The aim is to find the biaxial strain in the (010) plane at which the band gap of TaNbIn2O8 (P2) reaches 3.41 eV, within 0.02 eV. This is determined by calculations with PBEsol in VASP. The set of admissible settings is restricted to -2.4, -1.2, 0, +1.2 and +2.4 %.

The search begins at +2.4 %, where the result is 3.15 eV. With the first run placed at the limit of the range and its value below the target, the choice of direction is fixed. The workflow proceeds to +1.2 %, for which the result is 3.27 eV. A linear estimate based on the last two results places the target near -0.2 %. The run is made at the closest available setting, 0 %, and yields 3.35 eV. From the last two points, a linear estimate puts the target at roughly -0.9 %. Using -1.2 %, the nearest available setting, the calculation gives 3.42 eV. As this lies within the tolerance, the search terminates here.